Finding the strain along [100] under uniaxial stress that gives SnF2 (P4_12_12) a chosen uniaxial stress

For SnF2 (P4_12_12), we look for the strain along [100] under uniaxial stress that gives a uniaxial stress of −0.070 GPa within 0.010 GPa. The uniaxial stress is calculated with PBE, using the unnamed code. The available settings are -1.6, -0.8, +0.8 and +1.6 %. Values between them cannot be run.

At −1.6 %, the first run gives −0.115 GPa.

At this point the result is too low. It is known that more stretching needs more tensile stress. Applying this, the next setting is −0.8 %, and the run gives −0.065 GPa.

This lies within the tolerance around the target, and the search is complete after two runs.